### Setting the biaxial strain in the (0001) plane to reach a wanted volume per atom for Si3Ge6SnPb2 (P31m)

Here is a search problem. For Si3Ge6SnPb2 (P31m), at which biaxial strain in the (0001) plane does the volume per atom come to 26.5 Å³ within 0.1 Å³? The runs use PET-OMat-S in UPET. The available settings are limited to -2.4, -1.6, -0.8 and 0 %.

At 0 %, the first calculation gives 26.8 Å³. The current value is too high, and stretching a crystal usually gives it more volume. Both together point to -0.8 % as the next setting. Running it gives 26.5 Å³. That is close enough to the target of 26.5 Å³, and we can stop.